Here I try to find, out of 9 crystals of space group P-6m2, one whose minimum direct gap is 1.3 eV within 0.2 eV. Each candidate is calculated separately with HSE03 in VASP 6.6.1. The crystal structures had been relaxed with PBEsol before these calculations. The mean atomic mass of each candidate is already known and is listed below.

```
candidate  mean atomic mass (u)
LuSc2AlO6                  38.8
LaScO3                     46.4
Pb3Te2Se                  159.3
LiScS2                     29.0
LaAlO3                     42.8
Mg3Te2Se                   67.8
Sc2AlGaO6                  28.3
MgZnSe2                    61.9
Sc2GaN3                    33.6
```

For crystals of space group P-6m2, a higher mean atomic mass has mostly gone with a smaller minimum direct gap in earlier results, and this guided my choice. Starting with Sc2AlGaO6, I obtain a minimum direct gap of 4.9 eV. The result is too high. I move to a higher mean atomic mass and try Pb3Te2Se (159.3 u), which gives 0.8 eV. Since the value is below the target, I choose Mg3Te2Se, whose mean atomic mass is lower at 67.8 u. Its result is 1.7 eV. The search ends here with no match. Judging by what I have computed and by the rule I followed, the mean atomic mass should lie between 67.8 u and 159.3 u. Among the candidates I have not yet tried, none lies there. Of all the crystals I did compute, Mg3Te2Se came closest, with 1.7 eV.